This search runs through 13 crystals of space group R-3m one at a time, calculating the Young's modulus with WC in SIESTA, until one gives 273.8 GPa within 9.0 GPa.

Each candidate has a volume per atom from earlier calculations. These are listed below.

```
candidate  volume per atom (Å³)
LiYS2                    19.782
Mg3ZnO4                   9.554
NaYS2                    22.287
LuTeF                    22.622
LiPd                     13.553
MgZnO2                    9.565
LiSbSe2                  22.805
Pb2SeS                   27.550
BaPbF6                   15.817
MgSnN2                   11.549
Na4HgAs2                 27.866
MgPbN2                   12.774
MgGeN2                    9.746
```

Earlier results for crystals of space group R-3m show that those with a larger volume per atom mostly have a lower Young's modulus. This guides the choice of candidates. Run 1: LuTeF, with a Young's modulus of 62.2 GPa. Below target, so the next candidate is Mg3ZnO4, with a smaller volume per atom of 9.554 Å³. It gives 271.6 GPa. The search ends with this crystal.